The question here is at which pressure the lattice parameter c of LiInO2 (I4_1/amd) reaches 8.704 Å, to within 0.040 Å. We answer it with PBEsol calculations in VASP. Runs were not possible at arbitrary settings. We could use 0, 5, 10 and 20 GPa and no others.

A first run at 5 GPa returns 8.930 Å. The result so far is too high. Since pressure usually shortens the lattice parameters, the next setting should lie on the side that corrects this, so we ran 20 GPa, which gave 8.457 Å. The last two runs define a straight line, and it meets the target at about 12.2 GPa. Since 10 GPa is the nearest setting we can use, we run there and find 8.720 Å. This meets the target within the tolerance, and the search stops here. All together, three runs were made.